The question is which of 10 crystals that contain cadmium has a longitudinal speed of sound of 3.5 km/s, within 0.1 km/s. The longitudinal speed of sound is calculated for one candidate at a time with PET-MAD-S 1.6 in UPET 0.3.1.

The following table lists the previously calculated mean nearest-neighbour distance of each candidate.

```
candidate	mean nearest-neighbour distance (Å)
BeCd3SeS3 (P3m1)	2.41
Zn3Cd3Te4Se2 (Pm)	2.61
CdTe (zinc blende)	2.84
Mg3CdTe4 (P-43m)	2.80
Zn3CdTe2Se2 (Fmm2)	2.55
Cd2SiGeO6 (R3)	1.89
TlCdAg2 (Pmm2)	2.97
CdSnP2 (I-42d)	2.54
CdSnPbTe3 (P3m1)	3.14
Al3Ga3Cd2 (P-4m2)	2.93
```

For crystals that contain cadmium, earlier results show that a larger mean nearest-neighbour distance mostly goes with a lower longitudinal speed of sound. This was used to guide the choice.

1. The first candidate is TlCdAg2, for which a longitudinal speed of sound of 2.6 km/s is obtained.
2. This is too low, so a crystal with a smaller mean nearest-neighbour distance is taken next: Zn3Cd3Te4Se2, with a mean nearest-neighbour distance of 2.61 Å. It gives 3.5 km/s.

The target is met by Zn3Cd3Te4Se2, which gives 3.5 km/s. In total, two runs were needed.